### Finding the share of Ni replaced by Cu that gives LaNi5 (P6/mmm) a chosen formation energy

For LaNi5 (P6/mmm), the formation energy depends on the share of Ni replaced by Cu. We look for the setting that gives −0.27 eV/atom, within 0.01 eV/atom, using optB86b-vdW in VASP. Runs can only be made at 0, 40, 60, 80 and 100 %.

A first calculation at 100 % gives −0.15 eV/atom. The first setting tried was the outermost one available. The value it produced was too high. Only one direction is left open. The next run uses 80 % and returns −0.20 eV/atom. Drawing a straight line through the last two results, we expect the target near 52 %. We run at 60 %, the closest setting available, and obtain −0.25 eV/atom. We moved in the right direction, but not far enough. So we continue to 0 %, which gives −0.30 eV/atom. A straight line through the last two runs reaches the target at about 36 %. The nearest available setting is 40 %, which gives −0.27 eV/atom. This is within the tolerance of the target, so the search ends after five runs.